This section locates the biaxial strain in the (001) plane at which the calculated strain normal to the plane of KAlRu2O6 (Imm2) equals 0.54 %, within 0.10 %. All runs use MACE-MPA-0 in MACE. Runs can be carried out only at -1, -0.5, +0.5 and +1 %, with no intermediate settings.

The search begins at -1 %, with a result of 1.02 %. The value obtained so far is too high. It is known that a crystal that is stretched in a plane usually gets thinner across it, so the search moves to +0.5 % and obtains -0.50 %. A linear estimate from the last two points places the target near -0.53 %. We run the closest setting, -0.5 %, and obtain 0.51 %. With 0.51 % at -0.5 %, the target is reached. In total, three runs were needed.